Finding the share of Mg replaced by Ca at which MgC2 (P4_2/mnm) reaches a target mean nearest-neighbour distance

The goal is a mean nearest-neighbour distance of 1.637 Å for MgC2 (P4_2/mnm), within 0.005 Å, by adjusting the share of Mg replaced by Ca. The runs below were done with PET-OMAD-S in UPET. Runs can be set up at 0, 25, 50, 75 and 100 %, but not at any setting other than these.

The first calculation is at 0 % and yields 1.550 Å. At an end of the range, the first value was too low. There is nothing further out to try, so the search steps inward to 50 %, where the value is 1.608 Å. A straight line through the last two runs reaches the target at about 75 %. The nearest available setting is 75 %, which gives 1.638 Å. That falls within the tolerance around the target, which ends the search.

The full list of runs, in the order they were carried out, is below.

| share replaced (%) | mean nearest-neighbour distance (Å) |
|---|---|
| 0 | 1.550 |
| 50 | 1.608 |
| 75 | 1.638 |